The aim here is to find the share of Al replaced by In at which AlP (zinc blende) has a bulk modulus of 85.77 GPa, give or take 1.00 GPa, using calculations with r2SCAN in VASP 6.6.1. The choice is limited, as the calculations can be carried out only at 0, 25, 50, 75 and 100 %.

At 50 %, the starting point, the result is 79.72 GPa.

So far the value is too low, and with a single run there is no telling which direction helps. At 25 %, the second run gives 85.10 GPa.

That lies within the tolerance, and no further runs are needed.